**Finding the share of Ge replaced by Si that gives Ge5SnN8 (Pm) a chosen effective electron mass**

r2SCAN calculations in VASP 6.6.1 are used to find the share of Ge replaced by Si at which the effective electron mass of Ge5SnN8 (Pm) equals 0.321 mₑ to within 0.010 mₑ. Runs are available at 40, 60, 80 and 100 % and at no other settings.

The first run, at 60 %, gives 0.374 mₑ.

Since the result is above the target and one run gives no direction, we add a run at 80 %, which yields 0.447 mₑ.

Fitting a straight line through the last two runs, we expect the target near 45 %. The closest setting available is 40 %, and there the result is 0.314 mₑ.

With this result inside the tolerance, we stop after three runs.